Reaching a target mean nearest-neighbour distance for HfSn2Se6 (single layer) by varying the biaxial strain in its plane

This section asks which biaxial strain in its plane gives HfSn2Se6 (single layer) a mean nearest-neighbour distance of 2.7057 Å, within 0.0010 Å. Each run is a PET-MAD-S 1.6 calculation in UPET 0.3.1. Runs are only possible at the following settings: -0.75, 0, +0.75 and +1.5 %.

A first calculation at +1.5 % yields 2.7132 Å.

So far the value is too high. Since stretching a crystal usually moves its atoms apart, the next run moves to the side that this points to, with +0.75 %, and gives 2.7060 Å.

With the result inside the tolerance around the target of 2.7057 Å, the search is complete.